The task is to find, among 13 crystals that contain aluminium, one whose longitudinal speed of sound is 6.83 km/s within 0.10 km/s. The longitudinal speed of sound comes from PBEsol calculations in the unnamed code, run for one candidate at a time. Earlier calculations give the mean nearest-neighbour distance for every candidate, listed below.

<table>
<tr><th>candidate</th><th>mean nearest-neighbour distance (Å)</th></tr>
<tr><td>NbAlPC (P3m1)</td><td>2.1084</td></tr>
<tr><td>Al4SbAsP2 (Cm)</td><td>2.4141</td></tr>
<tr><td>Sc4AlN5 (Immm)</td><td>2.1675</td></tr>
<tr><td>Al5InP6 (Pmm2)</td><td>2.3781</td></tr>
<tr><td>Ta2Al3Ni (R-3m)</td><td>2.5815</td></tr>
<tr><td>Al5InAs6 (Pmm2)</td><td>2.4670</td></tr>
<tr><td>Hf3AlC (Cmcm)</td><td>2.3796</td></tr>
<tr><td>LaAl (CsCl type)</td><td>3.2494</td></tr>
<tr><td>Zr3Al3NiCu2 (P-62m)</td><td>2.5576</td></tr>
<tr><td>AlCo (CsCl type)</td><td>2.4446</td></tr>
<tr><td>Al2NiAg (Heusler)</td><td>2.6134</td></tr>
<tr><td>Hf3AlC2 (P6_3/mmc)</td><td>2.3663</td></tr>
<tr><td>Al2InSb2As (Cm)</td><td>2.5666</td></tr>
</table>

For crystals that contain aluminium, earlier results link a larger mean nearest-neighbour distance to a lower longitudinal speed of sound in most cases. This is used to pick the next candidate.

Starting with Hf3AlC2, the calculated longitudinal speed of sound is 5.54 km/s.

The last result lies below the target. Going to a smaller mean nearest-neighbour distance, the choice is NbAlPC with 2.1084 Å, giving 6.90 km/s.

The value is acceptably close to 6.83 km/s, which makes this crystal the answer.